Selection from crystals that contain oxygen by band gap

Which of 9 crystals that contain oxygen has a band gap of 1.69 eV, within 0.10 eV? The band gap is calculated with PBEsol in GPAW 26.7.0, one candidate at a time. The formation energy of each candidate is known from earlier calculations and is listed below.

```
candidate	structure	formation energy (eV/atom)
Ba2LaVO6	I4/m	-2.87
NaLaTi2O6	P4/mmm	-3.11
Zn2Cd2GeSnO8	Pmm2	-1.45
Sr2ZrHfO6	P4/m	-3.39
HfGeO4	I4_1/amd	-2.62
Mg2Zn3O5	Cm	-1.93
HfTiGe2O8	P-1	-2.47
TaGeSn2O8	Pmm2	-1.83
Hf3Si2Ge2SnO16	C2	-2.65
```

Earlier results for crystals that contain oxygen show that a higher formation energy mostly comes with a smaller band gap. This trend guides the choice of candidates.

The search starts with Hf3Si2Ge2SnO16, which gives 3.13 eV. The result is too high. The next candidate, Mg2Zn3O5, has a higher formation energy (-1.93 eV/atom) and gives 1.50 eV. With the result too low, the search turns to a lower formation energy. HfTiGe2O8, with -2.47 eV/atom, gives 1.73 eV. The result agrees with the target of 1.69 eV within the tolerance. The search ends with this crystal.